For Al2O3 (C2/m), we look for the biaxial strain in the (001) plane that brings the band gap to 4.251 eV, allowing a tolerance of 0.030 eV. Each run is a PBE calculation in CP2K. For this question, results are available only for 0, +1, +2 and +3 %.

A first run at 0 % gives a value of 4.432 eV. Too high at the first, end-of-range setting. That leaves settings on one side only. The next, +2 %, gives 4.175 eV. If we draw a straight line through the last two results, it meets the target near +1.4 %. We therefore run at +1 %, the closest available setting, and obtain 4.309 eV. No available setting meets the target of 4.251 eV. It lies between the results for the neighbouring settings +1 % and +2 %, yet both miss it by more than the tolerance. The best we can offer is +1 %, which gives 4.309 eV, and a linear interpolation puts the target at roughly +1.4 %.